For SiGe2P3 (single layer), we look for the biaxial strain in its plane that brings the film height to 4.71 Å, to within 0.01 Å, using MACE-MPA-0+D3(BJ) calculations in MACE 0.3.16. For this, the options are 0, +1.5, +3 and +4.5 %, with nothing outside that list.

At 0 %, the first result is 4.79 Å. Run one used an extreme setting, and its value was too high. That leaves settings on one side only, and +1.5 % comes next, giving 4.71 Å. This is close enough to 4.71 Å, and the search ends.